At what strain along [100] under uniaxial stress does the volume per atom of ZrTiSe4 (I-4m2) reach 23.71 Å³, within 0.02 Å³? To be settled by GFN1-xTB calculations in tblite 0.8.0. Possible settings for the runs: -1.5, 0, +1.5 and +3 % only.

At −1.5 % the result is 23.27 Å³. +1.5 % next, because the value is too low and stretching a crystal usually gives it more volume. Result: 23.49 Å³. Moving on in the same direction to +3 %, since the last step fell short, gives 23.72 Å³. Inside the tolerance, so search finished. Total: three runs. For exactly 23.71 Å³, interpolation between the runs gives a setting of about +2.93 %.